A prescribed density for Si3Ge4Sn2C (P3m1) and the pressure required to reach it

Calculations with PBE, performed with GPAW, are used to establish at which pressure the density of Si3Ge4Sn2C (P3m1) comes to 4.802 g/cm³ within 0.030 g/cm³. The settings open to calculation are restricted to 0, 2, 4 and 8 GPa.

At 0 GPa, the first run yields 4.617 g/cm³. The value obtained so far is too low. Since pressure raises the density, the next run is made at 4 GPa, which gives 4.882 g/cm³. If the last two runs are joined by a straight line, the target is reached at about 2.8 GPa. The nearest setting that can be used is 2 GPa, where the value is 4.755 g/cm³. Neither 2 GPa nor 4 GPa gives a result within the tolerance, even though these two neighbouring settings bracket the target of 4.802 g/cm³. The closer of the two is 2 GPa, with 4.755 g/cm³. By linear interpolation, the target would be met at about 2.7 GPa.